The biaxial strain in the (001) plane is varied until the density of LaAgW2O8 (C2/m) equals 7.403 g/cm³ to within 0.009 g/cm³. Each run is a calculation with PET-OMAD-S in UPET. Runs can be carried out at -3, -2, -1 and 0 % only.

The first run, at −3 %, gives 7.523 g/cm³.

The present value is too high. As stretching a crystal usually lowers its density, the appropriate next setting is −1 %. The calculation at this setting gives 7.408 g/cm³. This value agrees with the target of 7.403 g/cm³ within the tolerance, so no further run is required.